This entry seeks the biaxial strain in its plane at which InBiTeSe2 (single layer) has a film height of 7.03 Å. A deviation of 0.01 Å is accepted. The runs use PBEsol in GPAW. The permitted settings are -1, -0.5, 0, +0.5 and +1 %. Runs at other settings are not possible.

The first run, at +0.5 %, gives 6.91 Å. The target is higher. With one run only, the way to go is unclear. The next run is at +1 %. It gives 6.87 Å. Drawing a straight line through the last two results gives about −1.00 %. The closest setting available is −1 %. It yields 7.02 Å. This is close enough to the target. No further runs are needed.